**Searching crystals that contain zirconium for a wanted formation energy**

Question for this entry: which of the 12 crystals that contain zirconium reaches a formation energy of −3.086 eV/atom (within 0.100 eV/atom)? Each candidate gets its own PBEsol calculation in VASP 6.6.1. The mean atomic mass is already known for every candidate and is listed below.

```
candidate   structure  mean atomic mass (u)
Li4Zr3Ti         I4mm                  43.7
MgZrAl2O6         R32                  26.5
ZrNbO4         Pmn2_1                  41.4
ZrTiO4           C2/m                  33.8
ZrVCoSi2        I-4m2                  51.5
ZrWC               Pm                  95.7
SrZrSO2        P4/mmm                  48.6
ScZrCo4         F-43m                  62.0
Zr2HfIn3C6         Pm                  64.8
ZrRuPb2O6       Fm-3m                  70.3
ZrAs         P6_3/mmc                  83.1
ZrTiRuN3         P3m1                  47.0
```

For crystals that contain zirconium, earlier results suggest that when the mean atomic mass is higher, the formation energy is mostly higher as well. That guides my next pick.

1. For ZrWC, the first candidate, the result is 0.000 eV/atom.
2. To bring the value down I chose SrZrSO2, whose mean atomic mass of 48.6 u is lower. Its result is −2.759 eV/atom.
3. By a straight line through the last two points, the target lies at a mean atomic mass of about 43.0 u. Of the candidates left, Li4Zr3Ti is closest with 43.7 u. It gives 0.111 eV/atom.
4. I expected Li4Zr3Ti to come closer, but it moved away. The mean atomic mass does not tell the whole story. To bring the value down I chose MgZrAl2O6, whose mean atomic mass of 26.5 u is lower. Its result is −3.087 eV/atom.

Good enough: this crystal meets the target, and it took four runs.